BiSbTe2Se (C2): which pressure gives a lattice parameter c of 7.570 Å, to within 0.003 Å? Calculations with PET-OMAD-S in UPET should answer this. Only 0, 1, 2 and 3 GPa can be run, and nothing else is available.

The first calculation, at 2 GPa, comes out at 7.535 Å. The value is too low, but a single run gives no direction. Tried 0 GPa next and got 7.517 Å.

Reversed direction after a step the wrong way. The run at 3 GPa gives 7.569 Å. That meets the target of 7.570 Å within tolerance. No further runs needed.